To find the pressure for which the mean nearest-neighbour distance of Y (hcp) is 3.3988 Å (within 0.0080 Å), I ran a series of MEAM calculations in LAMMPS. Only 0, 2, 4 and 8 GPa can be used as settings.

Starting at 0 GPa, I obtain 3.5683 Å.

At this point the result was too high. It is known that pressure usually brings the atoms closer together, so the next run used 4 GPa and gave 3.4752 Å.

A linear estimate from the last two points gives about 7.3 GPa, so I chose the nearest available setting, 8 GPa. This yields 3.4038 Å.

This falls within the tolerance, which ends the search after three runs.